At which biaxial strain in the (100) plane does VSi2 (Fddd) have a volume per atom of 12.09 Å³, to within 0.02 Å³? Calculations with HSE06 in the unnamed code are used to answer this. We can run the calculations at -1.5, -1, -0.5 and 0 %, and at no other settings.

Starting at 0 %, the calculation gives 12.40 Å³.
At present the value is too high. Physics tells us that stretching a crystal usually gives it more volume, so -1 % comes next. Its result is 12.20 Å³.
The linear estimate through the last two points is about -1.55 %. At -1.5 %, the nearest setting available, the result is 12.10 Å³.
The search is complete after three runs, since the value meets the tolerance.